The task is to find the biaxial strain in the (0001) plane at which MoTeSe (P-6m2) has a minimum direct gap of 0.724 eV, give or take 0.020 eV. We use GLLB-SC in GPAW 26.7.0 and try one setting after another. The geometry of each crystal was taken from a previous relaxation, which used rev-vdW-DF2 as its method. Only 0, +1.2, +2.4 and +3.6 % are available as settings for the runs, and any answer must be chosen from among them.

We begin with a first run at +1.2 %, which gives 0.595 eV. The value is below the target. Since one run does not show the direction, we try 0 % next and get 0.725 eV. That result is close enough to the target, 0.724 eV, and the search ends after two runs.